## Screening crystals with the zinc-blende structure by density

I searched 12 crystals with the zinc-blende structure for a density of 3.272 g/cm³, allowing 0.100 g/cm³. The calculations were made with TPSS in VASP, one candidate after another.

Each candidate's mean atomic mass, known in advance, is given below:

| candidate | mean atomic mass (u) |
|---|---|
| AlN | 20 |
| GaP | 50 |
| ZnTe | 96 |
| InN | 64 |
| CdS | 72 |
| BAs | 43 |
| BeO | 13 |
| ZnSe | 72 |
| PbTe | 167 |
| BiSb | 165 |
| MgSe | 52 |
| InP | 73 |

The search was guided by a trend seen in earlier results for crystals with the zinc-blende structure, namely that a higher mean atomic mass mostly comes with a higher density. The first candidate was BiSb, for which the density came out as 6.077 g/cm³. To bring the value down, the next crystal needed a lower mean atomic mass. I took GaP, with 50 u, and the result was 4.059 g/cm³. The result being too high, the next candidate was AlN, which has a lower mean atomic mass (20 u). It gave 3.225 g/cm³. This is the crystal I was looking for, so the search ends here.